### Matching a required refractive index within a set of crystals that contain oxygen

The search is for a crystal among 8 crystals that contain oxygen whose refractive index is 2.20 within 0.03. Calculations with LDA in VASP 6.6.1 are done for one candidate at a time. Geometries were taken from a previous relaxation with r2SCAN.

Values of band gap known from earlier calculations are listed below for each candidate:

```
candidate  structure  band gap (eV)
ZnCO3           R-3c           3.57
LaAgO2      P6_3/mmc           2.85
Mg2TaAlO6      Fm-3m           1.56
CaGaAsO       P6_3mc           1.50
Sr2TiO4       I4/mmm           1.92
AlCuO2          R-3m           2.00
Sr3HfTiO7       I4mm           1.78
TiO2          rutile           1.77
```

Since earlier results for crystals that contain oxygen show that a lower refractive index is mostly found together with a larger band gap, the candidates were chosen accordingly. Starting with Sr2TiO4, a value of 2.25 is found. The value is too high. A candidate with a larger band gap, LaAgO2 at 2.85 eV, was calculated next and yields 2.20. The search therefore stops here, since this is the crystal that was sought.